# SiO2 (rutile): setting the volume per atom with the biaxial strain in the (001) plane

We want to find the biaxial strain in the (001) plane at which SiO2 (rutile) has a volume per atom of 7.833 Å³, give or take 0.020 Å³. To find it, we run PBEsol calculations in VASP. The available settings are limited to -0.8, 0, +0.8 and +1.6 %.

Starting at 0 %, the result is 7.867 Å³. Our current value is too high, and stretching a crystal usually gives it more volume. The search therefore moves to −0.8 %, which gives 7.774 Å³. Between the neighbouring settings −0.8 % and 0 %, the results bracket the target of 7.833 Å³, but neither lies within the tolerance. So no available setting works here. The nearest is 0 %, giving 7.867 Å³, and a straight line between the two results suggests the target would be met at about −0.29 %.